Problem: find the number of layers for which the ionisation energy of SnS2 (CdI2 type) equals 6.67 eV within a tolerance of 0.01 eV. Calculations use PBE+D3(BJ) in VASP 6.6.1. Consider only 1, 2, 3 and 4 layers, since runs at any other setting are not possible here.

We begin at 1 layer and obtain 6.74 eV.
The first value is too high, and it was obtained at an end of the range. Only one direction is left. Setting 3 layers gives 6.67 eV.
Since this agrees with the target 6.67 eV within the tolerance, the search stops here.